The pressure is varied until the band gap of N (Pa-3), calculated with DD-PBE0 in VASP, lies within 0.2 eV of 13.4 eV. The crystal structures come from an earlier relaxation with HSE06+D3. The choice is limited to 0, 2, 4 and 8 GPa, since runs are possible only there.

Starting at 0 GPa, the value is 14.7 eV.

At the first setting, which lies at one end of those available, the value is too high. It follows that the next candidate is 2 GPa. This run gives 13.4 eV. The search therefore ends, since the result is within the tolerance.